## Locating a desired elastic constant C11 among crystals that contain strontium

Which of 11 crystals that contain strontium comes to an elastic constant C11 of 59 GPa, within 10 GPa? Calculations with PBE in SIESTA, made one candidate at a time, answer this. For each candidate, the formation energy was already available from earlier calculations. These values are as follows.

```
candidate                  formation energy (eV/atom)
SrZrO3 (cubic perovskite)                     -3.3526
SrZnO2 (P4/mmm)                               -1.9027
SrLi2Ga2 (I4/mmm)                             -0.3436
SrLi4Te2Br2 (P4/mmm)                          -1.3605
SrTi2SnO6 (Fm-3m)                             -2.7976
BaSrHf2O6 (Fm-3m)                             -3.4623
SrCuO2 (P4/mmm)                               -1.8066
SrCdF4 (R-3m)                                 -3.1657
SrMgS2 (R-3m)                                 -1.8587
SrTi2PbO6 (Fm-3m)                             -2.8413
SrLi4Se2Br2 (P4/mmm)                          -1.5682
```

The choice was guided by earlier results for crystals that contain strontium, in which a higher formation energy mostly came with a lower elastic constant C11.

I began with SrZrO3, which gave 307 GPa. The value was too high. SrLi4Te2Br2 has a higher formation energy (-1.3605 eV/atom) and gave 34 GPa. A straight line through the last two results put the target at a formation energy of about -1.5429 eV/atom. Of the remaining candidates, SrLi4Se2Br2 came nearest (-1.5682 eV/atom) and gave 45 GPa. From the last two results, a linear estimate pointed to a formation energy of about -1.8325 eV/atom. Among the remaining candidates, SrCuO2 was closest, with -1.8066 eV/atom, and its result was 238 GPa. The search produced no crystal with the desired property. The closest value, 45 GPa, was obtained for SrLi4Se2Br2. According to the computed results and the selection rule, a suitable crystal should have a formation energy between -1.8066 eV/atom and -1.5682 eV/atom, but none of the candidates still untried has a formation energy in that range.